We seek the biaxial strain in the (001) plane at which Pb2SeS (P4/mmm) attains a density of 7.76 g/cm³ to within 0.02 g/cm³, determining it through TPSS calculations in VASP 6.6.1. In practice this question can only be addressed at -1.5, -0.75, 0, +0.75 and +1.5 %, since these are the only settings at which runs are possible.

The opening run is made at −1.5 % and returns 7.98 g/cm³.

The result so far was too high, and since stretching a crystal usually lowers its density, the next run used −0.75 %, which gave 7.87 g/cm³.

Linear estimation from the two most recent results places the target near 0.00 %. The closest setting on offer is 0 %, where the result is 7.77 g/cm³.

Since this meets the target of 7.76 g/cm³ within the tolerance, the search ended here, having required three runs in all.